Finding the biaxial strain in the (010) plane at which MnFe2 (Fmmm) has a given volume per atom

Find the biaxial strain in the (010) plane for which the volume per atom of MnFe2 (Fmmm) equals 11.46 Å³, within 0.02 Å³. The calculations use PET-OMat-S and run in UPET. The runs can be done at -1.6, -0.8, 0, +0.8 and +1.6 %. No other settings are possible.

At 0 %, the first calculation gives 11.23 Å³. We have a value that is too low. It is known that stretching a crystal usually gives it more volume. This points to +0.8 % as the next setting. That run gives 11.35 Å³. A linear estimate from the last two runs gives about +1.53 %. The nearest available setting is +1.6 %. There we get 11.47 Å³. This meets the target of 11.46 Å³ within the tolerance. The search took three runs.